### NaCO2 (P2_1/c): the strain along [010] under uniaxial stress required for a given minimum direct gap

For NaCO2 (P2_1/c), the strain along [010] under uniaxial stress was sought at which the minimum direct gap equals 3.328 eV, within 0.004 eV. The answer was obtained from WC calculations in SIESTA. Calculations are restricted to the settings -1, -0.5, 0, +0.5 and +1 %, and no others can be run.

A value of 3.367 eV was obtained from the first run, at 0 %. Too high a value was obtained, and one run does not show which way to go. A second run at -1 % gave 3.409 eV.

From a straight line through the last two runs, the target is expected at about +0.93 %. The closest available setting is +1 %, and it gave 3.327 eV. The search was finished after three runs: at +1 %, 3.327 eV was obtained, which meets the target of 3.328 eV.